Using Quantum ESPRESSO with PBE, we determine the biaxial strain in the (001) plane at which the density of ZrTiPb2O6 (Amm2) comes to 7.398 g/cm³, allowing a tolerance of 0.010 g/cm³. Runs are limited to -2.25, -1.5, -0.75 and 0 %, and no intermediate settings are available.

The first run, at 0 %, gives 7.471 g/cm³. A value that is too high at the outermost setting leaves only one direction for the search. The next run therefore used −0.75 %, and the value obtained was 7.393 g/cm³. This agrees with the target of 7.398 g/cm³ within the tolerance, and the search ends after two runs. The interpolated setting for exactly 7.398 g/cm³ is about −0.702 %.